The question is which of these 11 films with (110) faces has an ionisation energy of 5.2 eV, within 0.1 eV. The ionisation energy is calculated with PBEsol in GPAW, one candidate at a time. Earlier calculations already provide the band gap of all candidates:

| candidate | crystal structure | film | band gap (eV) |
|---|---|---|---|
| Rb2IBr(110) | P4/mmm | 14.2 Å | 4.02 |
| InAgSe2(110) | I-42d | 6.4 Å | 1.23 |
| YAsO4(110) | I4_1/amd | 7.5 Å | 3.47 |
| Li2S(110) | antifluorite | 10.1 Å | 3.35 |
| AlP(110) | zinc blende | 11.6 Å | 1.15 |
| GaAgTe2(110) | I-42d | 11.1 Å | 1.24 |
| GeSe2(110) | I-42d | 14.3 Å | 1.35 |
| Cd2TeSe(110) | Pmn2_1 | 8.0 Å | 1.06 |
| InP(110) | zinc blende | 16.6 Å | 0.97 |
| In2AsN(110) | – | 9 Å, N at the surface | 0.17 |
| CdF2(110) | fluorite | 15.2 Å | 2.77 |

The choice follows a trend seen in earlier results for films with (110) faces: those with a larger band gap mostly have a higher ionisation energy as well. The first candidate is AlP(110), with an ionisation energy of 5.6 eV. To bring the value down, the next candidate has a smaller band gap: InP(110) (0.97 eV). The result is 5.2 eV. That result is within the tolerance of the target, so this is the crystal the search was after.